# Screening films with (11-20) faces by ionisation energy

We look for a crystal with an ionisation energy of 4.6 eV, within 0.2 eV. There are 16 films with (11-20) faces to choose from. Each candidate is calculated on its own, with HSE06 in the unnamed plane-wave code. We already know the band gap of every candidate from earlier calculations:

```
candidate,crystal structure,film,band gap (eV)
ZnInAsTe(11-20),R3m,10.7 Å,1.492
CsIBr2(11-20),R-3m,16.1 Å,2.948
CoAs2O6(11-20),P-31m,9.6 Å,3.587
In2S3(11-20),R-3c,13.1 Å,1.394
ZnInAsSe(11-20),R3m,16.7 Å,1.536
CaSnO3(11-20),R-3,5.5 Å,3.873
CdSnO3(11-20),R3c,8.3 Å,2.223
Zn2BeTeSe2(11-20),P3m1,8.0 Å,2.994
Mg3N2(11-20),R-3c,10.8 Å,1.365
MgTe(11-20),NiAs type,12.5 Å,2.377
SrMg2As2(11-20),P-3m1,13.2 Å,1.918
MgCN2(11-20),P6_3/mmc,8.1 Å,4.283
RbGaSbH(11-20),P3m1,6.5 Å,1.663
Sr2ScBiO6(11-20),R-3,8.7 Å,2.756
Y2ZnNiO6(11-20),R-3,10.9 Å,2.109
BaNiF6(11-20),R-3m,7.3 Å,4.253
```

Among films with (11-20) faces, the ionisation energy is mostly higher where the band gap is larger. This is known from earlier results. We choose candidates with it in mind.

The first candidate is Mg3N2(11-20). The calculation gives 3.3 eV. The value is below the target. So the next crystal should have a larger band gap. CdSnO3(11-20) has 2.223 eV, and it gives 7.4 eV. A straight line through the last two results reaches the target at a band gap of about 1.637 eV. The nearest remaining candidate is RbGaSbH(11-20), with 1.663 eV. We get 4.1 eV. We draw a straight line through the last two results. It points to a band gap of about 1.748 eV. The closest remaining crystal is SrMg2As2(11-20) (1.918 eV). Its result is 4.6 eV. The search ends here, after four runs. This is the crystal we looked for.